**Picking a crystal by its bulk modulus: a look at crystals of three elements**

The search is for one of 11 crystals of three elements with a bulk modulus of 156 GPa, give or take 6 GPa. Each candidate is calculated in turn with PET-OMat-S in UPET. Earlier calculations already give the volume per atom of each candidate, as listed below.

\begin{tabular}{lrr}
\hline
candidate & structure & volume per atom (Å³) \\
\hline
In2CS & R3m & 21.460 \\
ScAlAu & P6\_3mc & 18.550 \\
NiAgP & Pnma & 14.066 \\
TaMoN2 & P3m1 & 12.566 \\
MnCoB2 & Pmn2\_1 & 8.059 \\
Ru4Ge3Sn & R3 & 15.394 \\
Al3FeNi4 & Cmmm & 11.903 \\
TaNbO4 & Cmmm & 12.168 \\
Fe5Co3Pd2 & P4/mmm & 12.441 \\
AlCo5Ag6 & P3m1 & 14.868 \\
FePd6Sb & P4/mmm & 15.656 \\
\hline
\end{tabular}

Previous results give us a rule of thumb for crystals of three elements. When their volume per atom is larger, their bulk modulus is mostly lower, and this guides the choice.

We start with Fe5Co3Pd2, which comes out at 168 GPa. The result is above the target, so we turn to a crystal with a larger volume per atom, namely TaMoN2 (12.566 Å³), which gives 244 GPa. TaMoN2 breaks the rule of thumb. Its result lies further from the target, which shows that the volume per atom alone does not decide the outcome. Since the value exceeds the target, the next candidate was chosen with a larger volume per atom. This is ScAlAu, at 18.550 Å³, and the result was 92 GPa. A straight line through the last two results puts the target at a volume per atom of about 16.030 Å³. Of the crystals left, FePd6Sb comes closest, at 15.656 Å³, and it gives 149 GPa. A linear estimate from the last two results points to a volume per atom near 15.301 Å³. Of those still untested, Ru4Ge3Sn is closest at 15.394 Å³, and it comes out at 157 GPa. So this is the crystal we set out to find, and it took five runs to get there.